For a set of 12 crystals of three elements, the task is to find one with a band gap of 2.383 eV, within 0.100 eV. Candidates are calculated one by one with PBE+D3(BJ) in SIESTA. All structures used here had first been relaxed with PBE. The mean atomic mass is already known for each candidate and is listed in the table below.

| candidate | mean atomic mass (u) |
|---|---|
| In6AsP5 (R3) | 76.56 |
| Al2Ga3As5 (R3m) | 63.77 |
| SiGeO4 (C2) | 27.45 |
| MgZn4O5 (R-3m) | 36.58 |
| MgZn6Se7 (R3m) | 69.24 |
| AlGa7N8 (P3m1) | 39.19 |
| Si3GeC2 (C2) | 30.15 |
| MgGeO3 (C2/c) | 28.99 |
| Al6AsP5 (R3) | 32.64 |
| MgZnO2 (R-3m) | 30.42 |
| In4SbAs3 (P3m1) | 100.73 |
| Si3Ge3N8 (R-3m) | 29.59 |

The choice was guided by earlier results for crystals of three elements, among which those with a higher mean atomic mass mostly have a smaller band gap. MgZn4O5 is calculated first, with a result of 1.339 eV. Too low, so a crystal with a lower mean atomic mass is tried: SiGeO4, at 27.45 u, which gives 4.142 eV. From a straight line through the last two results, the target should lie at a mean atomic mass of about 33.18 u. Al6AsP5, at 32.64 u, is the nearest of those left and gives 1.911 eV. A linear estimate from the last two results points to a mean atomic mass of about 31.54 u. The closest remaining candidate is MgZnO2, with 30.42 u, which gives 2.179 eV. Because this is too low, we move to a lower mean atomic mass and calculate MgGeO3, whose mean atomic mass is 28.99 u. This gives 2.435 eV. This crystal meets the target within the tolerance, which ended the search after five runs.